One of 15 crystals of four elements is wanted with a formation energy of −0.78 eV/atom, within 0.10 eV/atom. Candidates are calculated one at a time with PBEsol, using Quantum ESPRESSO 7.5. What earlier calculations tell us about the volume per atom of the candidates is summarised in this table.

| candidate | structure | volume per atom (Å³) |
|---|---|---|
| ZrTiPb2O6 | Pmm2 | 13.583 |
| WMoSi3Ge | Cm | 13.680 |
| RbScRu2O6 | I-42m | 11.440 |
| TiNbW2Si4 | Pmm2 | 14.692 |
| Ti3SnPb2O9 | P4/mmm | 11.985 |
| VWMoSi6 | Fmm2 | 13.063 |
| Au6SbAsO8 | P23 | 14.358 |
| Nb2VCN2 | P-3m1 | 10.004 |
| Ga2InAu3C3 | P-62m | 15.840 |
| CoRuSiGe | Pmn2_1 | 13.029 |
| NiPd3Pt2Si3 | Pm | 13.538 |
| Ca2TiMnO6 | P4/mmm | 10.771 |
| V2WMoO10 | P-4 | 13.402 |
| Zr4Nb2C3N3 | Pm | 11.698 |
| Ba3ZrTi2O9 | P4mm | 13.347 |

Earlier results for crystals of four elements offer a useful guide: among them, a larger volume per atom mostly goes with a higher formation energy. That pattern shapes the choice of which candidate to try.

For Nb2VCN2, the first crystal tried, the result is −0.99 eV/atom. That is too low, so the next candidate should have a larger volume per atom: Ca2TiMnO6, with 10.771 Å³. It gives −2.79 eV/atom. Ca2TiMnO6 breaks the rule of thumb by moving away from the target, so more than the volume per atom must be at work. The search continues nonetheless. Being too low, the result points towards a larger volume per atom, so NiPd3Pt2Si3 is tried next. Its volume per atom is 13.538 Å³, and it yields −0.72 eV/atom. With that, the target of −0.78 eV/atom is met within the tolerance, and the search has found its crystal after three runs.